The question is which biaxial strain in its plane brings the mean nearest-neighbour distance of IrO2 (single layer) to 2.0322 Å within 0.0008 Å. I calculate this with r2SCAN+SOC in VASP 6.6.1. The available settings are 0, +0.5, +1 and +2 %, and I have no runs between them.

Starting at 0 %, I get 2.0241 Å.

So far the result is too low, and stretching a crystal usually moves its atoms apart. I therefore tried +0.5 % next and got 2.0278 Å.

A linear estimate gives about +1.09 %. The nearest setting to that is +1 %, where the result is 2.0317 Å.

This result is within the tolerance, which ends the search after three runs.